### InN (wurtzite): finding the strain along [1-100] under uniaxial stress that gives the wanted density

Which strain along [1-100] under uniaxial stress brings the density of InN (wurtzite) to 6.915 g/cm³, give or take 0.008 g/cm³? The calculations below, done with PBEsol in VASP 6.6.1, settle it. As for the grid, it covers -1.5, 0, +1.5 and +3 % and nothing in between, since no other settings could be run.

Starting at 0 %, the result is 6.901 g/cm³. So far the result is too low, and stretching a crystal usually lowers its density. That points to -1.5 %, and running it gave 6.939 g/cm³. No setting hits the target. The target of 6.915 g/cm³ lies between the results for -1.5 % and 0 %, two neighbouring settings, but neither is within tolerance. The closest is 0 % at 6.901 g/cm³, and a straight line between the two results reaches the target at about -0.6 %.